Search over 12 crystals that contain oxygen for a maximum zone-centre phonon frequency without LO shift of 671.5 cm⁻¹, within 10.0 cm⁻¹. One PBE calculation per candidate, run in CP2K 2026.2.

From earlier calculations, the bulk modulus of each candidate is known:

```
candidate         structure  bulk modulus (GPa)
Zr2N2O               I4/mmm               147.0
SnSiO4                I-4m2               160.3
MgTiO3                  R-3               159.3
CdO             zinc blende                91.6
Lu2Hf2O7              Fd-3m               175.9
BiVO4                  P2/m               147.2
ZnCdO2                 P3m1               102.0
CaZnO2                P-6m2               100.2
HfSnO4                 Cmmm               179.4
HfGeO3     cubic perovskite               168.2
YTaO4                  Cmmm               176.0
ZnCdO2                  R3m               102.5
```

Among crystals that contain oxygen, a higher bulk modulus has mostly gone with a higher maximum zone-centre phonon frequency without LO shift in earlier results. The search uses this to pick candidates. Run 1, SnSiO4: 807.0 cm⁻¹. Too high. BiVO4, whose bulk modulus is 147.2 GPa, is lower in bulk modulus and gives 677.0 cm⁻¹. This crystal matches the target within the tolerance, which ends the search after two runs.